Target lattice parameter a for Ge3Sn (P3m1), varying the share of Ge replaced by Si

Target: a lattice parameter a of 4.028 Å for Ge3Sn (P3m1), within 0.006 Å, to be reached by adjusting the share of Ge replaced by Si. Runs use PBEsol in GPAW. Calculations are available at 0, 33.3, 55.6, 88.9 and 100 % and at no other settings.

Starting at 0 %: 4.156 Å. First run at an end of the range: too high. Remaining settings all lie on one side, and 55.6 % is next, with 4.083 Å. Following a straight line through the last two runs, about 97 % should hit the target. At 100 %, the nearest setting available, the result is 4.015 Å. A linear estimate from the last two runs points to about 92 %. The closest available setting, 88.9 %, gives 4.031 Å. This is within the tolerance, so the search ends.